Target: work function equal to 3.80 eV within 0.05 eV, among 13 films with (0001) faces. Method LDA, code VASP 6.6.1, one candidate per run.

Each candidate already has a calculated mean nearest-neighbour distance from earlier work. These are the values:

| candidate | crystal structure | film | mean nearest-neighbour distance (Å) |
|---|---|---|---|
| Te(0001) | P3_221 | 15.9 Å | 2.84 |
| Mg3In3Sn2(0001) | – | 10 Å, In at the surface | 3.05 |
| Fe3Ge(0001) | P6_3/mmc | 8.1 Å | 2.43 |
| Ti(0001) | hcp | 15.8 Å | 2.73 |
| Mn3Ga(0001) | P6_3/mmc | 6.1 Å | 2.36 |
| MoSi2(0001) | P6_222 | 13.1 Å | 2.49 |
| LaLu2Sc(0001) | – | 8 Å, Lu at the surface | 3.23 |
| Pb(0001) | hcp | 11.7 Å | 3.37 |
| Mg3Sn(0001) | P6_3/mmc | 7.7 Å | 3.09 |
| FeNi(0001) | – | 8 Å, Fe at the surface | 2.41 |
| Ti3AgS3(0001) | P6_3/mmc | 11.2 Å | 2.38 |
| LiHg3(0001) | P6_3/mmc | 4.7 Å | 3.02 |
| Mg3Cd3Sn2(0001) | – | 10 Å, Cd at the surface | 3.07 |

Earlier results for films with (0001) faces show that those with a larger mean nearest-neighbour distance mostly have a smaller work function. That guides the choice here.

The first run, for Mg3In3Sn2(0001), gives 4.19 eV.

That is above target. Next is LaLu2Sc(0001), with a larger mean nearest-neighbour distance of 3.23 Å. Result: 3.67 eV.

Linear estimate from the last two points: mean nearest-neighbour distance about 3.19 Å. Nearest candidate left: Mg3Sn(0001) at 3.09 Å. Result: 3.77 eV.

That is close enough to 3.80 eV to be within the tolerance, so this crystal is the one sought.